# Finding the pressure that gives Rb2SrSnIBr5 (Pmmm) a chosen mean nearest-neighbour distance

PBEsol calculations in GPAW 26.7.0 are used to find the pressure at which the mean nearest-neighbour distance of Rb2SrSnIBr5 (Pmmm) equals 3.09 Å to within 0.01 Å. Runs are available at 0, 0.5, 1 and 2 GPa and at no other settings.

We begin at 0 GPa and obtain 3.13 Å. The value obtained so far is too high. Since pressure usually brings the atoms closer together, the next run uses 0.5 GPa, which gives 3.11 Å.

At 1 GPa, the available setting closest to the linear estimate of 1.00 GPa from the last two runs, the result is 3.09 Å. The result is close enough to the target of 3.09 Å, and no further runs are needed.